A target band gap among crystals that contain gallium

This brief searches 12 crystals that contain gallium for a band gap of 2.49 eV within 0.10 eV. Candidates are calculated one by one with AM05 in VASP 6.6.1. The geometries used were relaxed with PBEsol in advance.

Listed below is the mean atomic mass of each candidate, known beforehand.

<table>
<tr><th>candidate</th><th>structure</th><th>mean atomic mass (u)</th></tr>
<tr><td>GaF3</td><td>R-3c</td><td>31.7</td></tr>
<tr><td>V2AlGaO6</td><td>R3</td><td>29.5</td></tr>
<tr><td>Sc2Al2GaN5</td><td>Imm2</td><td>28.4</td></tr>
<tr><td>AlGaIn2SbAs3</td><td>Pmm2</td><td>84.1</td></tr>
<tr><td>Al3Ga2</td><td>Immm</td><td>44.1</td></tr>
<tr><td>GaCoAgSb</td><td>Pmn2_1</td><td>89.6</td></tr>
<tr><td>Al2GaBN4</td><td>P3m1</td><td>23.8</td></tr>
<tr><td>Ga3AlAs4</td><td>Cc</td><td>67.0</td></tr>
<tr><td>TiGa</td><td>P4/mmm</td><td>58.8</td></tr>
<tr><td>GaNi3</td><td>Cu3Au type</td><td>61.5</td></tr>
<tr><td>AlGa4As3P2</td><td>I-4m2</td><td>59.3</td></tr>
<tr><td>ScGaN2</td><td>P3m1</td><td>35.7</td></tr>
</table>

For crystals that contain gallium, earlier data link a higher mean atomic mass to a smaller band gap in most cases, and this steers the selection.

First comes AlGaIn2SbAs3. Its band gap is 0.19 eV. As the value is below the target, TiGa is chosen next for its lower mean atomic mass of 58.8 u. It yields 0.00 eV. TiGa runs against the expected trend and moves away from the target. Other factors besides the mean atomic mass play a part. The search continues. As the value is below the target, Sc2Al2GaN5 is chosen next for its lower mean atomic mass of 28.4 u. It yields 2.52 eV. The search ends with this crystal, which meets the target after three runs.